Which of these 14 crystals of space group P-4m2 that contain phosphorus has an effective electron mass of 0.05 mₑ, within 0.01 mₑ? The effective electron mass is calculated with PBE in VASP, one candidate at a time. Here are the candidates together with their minimum direct gap, as found in earlier calculations.

| candidate | minimum direct gap (eV) |
|---|---|
| Ga2AsP | 0.81 |
| AlInP2 | 1.57 |
| GaIn5P6 | 0.52 |
| AlIn5P6 | 0.76 |
| Al3GaSb2P2 | 0.79 |
| Ga2PN | 0.43 |
| Ga4AsP3 | 1.17 |
| Na2LiInP2 | 0.45 |
| Al4AsP3 | 1.52 |
| Al2PN | 1.66 |
| Al2Ga4As3P3 | 1.18 |
| AlGaIn2P4 | 1.14 |
| Ga4P3N | 0.51 |
| B2PN | 0.48 |

For crystals of space group P-4m2 that contain phosphorus, earlier results point to a simple pattern: the minimum direct gap and the effective electron mass tend to rise together. A larger minimum direct gap mostly means a larger effective electron mass, and the choice follows from that.

The search starts with AlGaIn2P4, which gives 0.10 mₑ. Too high. Moving to a smaller minimum direct gap, the next choice is Ga2AsP (0.81 eV), which yields 0.05 mₑ. That matches 0.05 mₑ within the tolerance, so this crystal is the one sought, found after two runs.